At which biaxial strain in the (110) plane does the mean nearest-neighbour distance of BaCaTi2O6 (P4/mmm) come to 2.076 Å, within 0.002 Å? We answer this with rigid-ion Morse calculations in LAMMPS 22 Jul 2025. Calculations are available only at -2.4, -1.2, 0, +1.2 and +2.4 %.

The first run, at +2.4 %, gives 2.125 Å. It is known that stretching a crystal usually moves its atoms apart. As the result was too high, the search moved to 0 % and obtained 2.106 Å. A straight line through the last two runs reaches the target at about −3.8 %. The nearest available setting, −2.4 %, gives 2.076 Å. With this, the search for 2.076 Å is complete after three runs.